Selecting among crystals that contain indium a crystal with a chosen mean nearest-neighbour distance

Our question is which of 12 crystals that contain indium has a mean nearest-neighbour distance equal to 2.791 Å, within a tolerance of 0.040 Å. We answer it by calculating one candidate at a time, with optB88-vdW in VASP 6.6.1.

For every candidate the mean atomic mass is already known, as listed in the following table.

\begin{tabular}{lrr}
\hline
candidate & structure & mean atomic mass (u) \\
\hline
InC & rock salt & 63.4 \\
InBAsN & Amm2 & 53.6 \\
In2O3 & R-3c & 55.5 \\
Y3InC & Pm-3m & 78.7 \\
AlGaIn2As2P2 & Fmm2 & 67.3 \\
InAs & wurtzite & 94.9 \\
InBN2 & R3m & 38.4 \\
YScInN3 & P3m1 & 48.5 \\
Al2InAsP2 & P3m1 & 50.9 \\
AlIn2AsP2 & I-4m2 & 65.6 \\
InBN2 & P-4m2 & 38.4 \\
In2Pt & antifluorite & 141.6 \\
\hline
\end{tabular}

It helps to know a trend seen in earlier results for crystals that contain indium: a higher mean atomic mass usually comes with a larger mean nearest-neighbour distance. We rely on this trend when picking candidates.

For the first run we choose YScInN3, and obtain 2.326 Å.

We are below the target, so we look for a higher mean atomic mass. The choice falls on Y3InC, with 78.7 u, which gives 2.655 Å.

The last two results define a straight line, which reaches the target at a mean atomic mass of approximately 91.2 u. The remaining candidate nearest to this is InAs, with 94.9 u, and it gives 2.674 Å.

The result falls short of the target. Following the rule of thumb, we move to a higher mean atomic mass and calculate In2Pt, whose mean atomic mass is 141.6 u. The result is 2.803 Å.

Its value matches the target of 2.791 Å within the tolerance, so this crystal is the one we sought.